Target band gap for SiGe (Pmma): search over thickness of a hydrogen-capped film with (100) faces

Using GPAW 26.7.0 with PBE, we vary the thickness of a hydrogen-capped film with (100) faces for SiGe (Pmma) until its band gap comes to 1.54 eV, within 0.05 eV. Runs are possible only at 4, 5.9, 7.9 and 9.9 Å, so the answer is limited to these settings.

At 7.9 Å, the first result is 1.30 eV. Too low, but a single run does not tell us the direction. At 9.9 Å the result is 1.12 eV. Reversing direction, the run at 5.9 Å returns 1.56 eV. The result is close enough to 1.54 eV, and no further runs are needed.

All runs so far are collected below in the order they were carried out.

| thickness (Å) | band gap (eV) |
|---|---|
| 7.9 | 1.30 |
| 9.9 | 1.12 |
| 5.9 | 1.56 |